Looking for the pressure that puts the lattice parameter a of H4SeC7 (Pbca) at 6.426 Å to within 0.008 Å, using rVV10 calculations in the unnamed plane-wave code. The available settings are limited to 0, 1, 2 and 4 GPa, and the answer must be sought among these.

Starting point 1 GPa, result 6.343 Å. 0 GPa is the next setting to try, since the current value is too low and pressure usually shortens the lattice parameters. It comes out at 6.431 Å. Close enough to 6.426 Å, so we're done. Between the runs, interpolation gives about 0.06 GPa for exactly 6.426 Å.